Screening films that contain germanium for a target work function

From a set of 13 films that contain germanium, a crystal with a work function of 4.62 eV is sought, with a tolerance of 0.02 eV. The work function is computed for one candidate at a time using PBEsol in the unnamed code.

The following table gives the mean nearest-neighbour distance of each candidate, taken from previous calculations.

```
candidate,crystal structure,film,mean nearest-neighbour distance (Å)
ScZrGa2Ge2(010),Amm2,7.7 Å,2.7338
RhGe(001),Pnma,16.1 Å,2.4451
WSiGe(100),I4mm,9.8 Å,2.5886
Ti2Si3Ge(100),C2,8.4 Å,2.5343
MnReGe2(001),P2_1,9.6 Å,2.3902
Co5Si3Ge2(101),P4/mmm,10.8 Å,2.3124
Ti2VSi2Ge(010),–,"9 Å, V at the surface",2.5338
Mn2CoIrGe2(11-20),P-6m2,4.1 Å,2.4821
Ta2NbSi2Ge4(001),C222,6.7 Å,2.6302
Si3Ge3Sn2C2(11-20),R3m,5.6 Å,2.1442
CoCuGe2(100),Pmn2_1,7.0 Å,2.3197
MoSiGe(001),–,"8 Å, Ge at the surface",2.5962
Hf5Si2Ge3Te5(100),–,"10 Å, Si at the surface",2.7784
```

Earlier results for films that contain germanium show that those with a larger mean nearest-neighbour distance mostly have a smaller work function. This relation is used to guide the choice of candidates.

The first candidate is Hf5Si2Ge3Te5(100), whose work function comes out as 4.43 eV.

This is too low, so a crystal with a smaller mean nearest-neighbour distance is chosen next: Ta2NbSi2Ge4(001), with a mean nearest-neighbour distance of 2.6302 Å. It gives 4.29 eV.

For Ta2NbSi2Ge4(001), the value departs from the target rather than approaching it. This indicates that other factors besides the mean nearest-neighbour distance play a role. The search goes on. As the result is too low, a candidate with a smaller mean nearest-neighbour distance is taken next. For MnReGe2(001) (2.3902 Å), the calculation gives 4.66 eV.

The straight line through the two latest results reaches the target at a mean nearest-neighbour distance near 2.4161 Å. RhGe(001), whose mean nearest-neighbour distance of 2.4451 Å is the closest among those left, gives 4.63 eV.

RhGe(001) meets the target with 4.63 eV, after four runs.